Screening crystals of space group Imm2 for a target effective hole mass

Among 10 crystals of space group Imm2, we look for an effective hole mass of 1.339 mₑ, to within 0.060 mₑ, running revTPSS in VASP for one candidate after another. Each candidate's minimum direct gap, known from earlier calculations, is shown in the table.

| candidate | minimum direct gap (eV) |
|---|---|
| Zn2CdHg2S5 | 0.704 |
| Cd3TeSeS | 0.682 |
| LaScAl2O6 | 3.729 |
| Hf2SiGeO8 | 2.413 |
| Al3Ga2As3P2 | 1.436 |
| Al3In2As3P2 | 1.412 |
| Zn3TeSeS | 1.341 |
| SiGeSn2O8 | 1.667 |
| Al3B2As3P2 | 0.491 |
| Zr2SiGeO8 | 2.332 |

Guiding the choice is a trend from earlier results for crystals of space group Imm2: those with a larger minimum direct gap mostly have a larger effective hole mass.

With Zn3TeSeS as the starting point, the result is 0.265 mₑ. Too low. Turning to a larger minimum direct gap, the next candidate is Hf2SiGeO8 (2.413 eV), which gives 1.685 mₑ. From the last two results, a straight line points to a minimum direct gap near 2.152 eV. Running Zr2SiGeO8, at 2.332 eV, gives 1.728 mₑ. The result for Zr2SiGeO8 moved away from the target, against the rule of thumb, so minimum direct gap is not all that counts. The search goes on. Since the result exceeds the target, SiGeSn2O8 follows, with a smaller minimum direct gap of 1.667 eV, and yields 1.355 mₑ. This is the crystal that was looked for. It meets 1.339 mₑ, and the search needed four runs.